At what pressure does the density of CaTi2PbO6 (P4/mmm) reach 6.46 g/cm³, to within 0.01 g/cm³? In this example we answer that question with PBEsol calculations in GPAW 26.7.0. Runs are possible at 0, 2, 4 and 8 GPa, and at no other settings in between or beyond these.

Our first calculation is at 0 GPa. The result is 6.21 g/cm³. At the moment the value is too low. It helps to recall that pressure raises the density. Following this, we choose 4 GPa, and the result is 6.33 g/cm³. The last two runs define a straight line, which crosses the target near 8.3 GPa. The closest setting on offer is 8 GPa. It gives 6.45 g/cm³. That is close enough to the target of 6.46 g/cm³, and we can stop.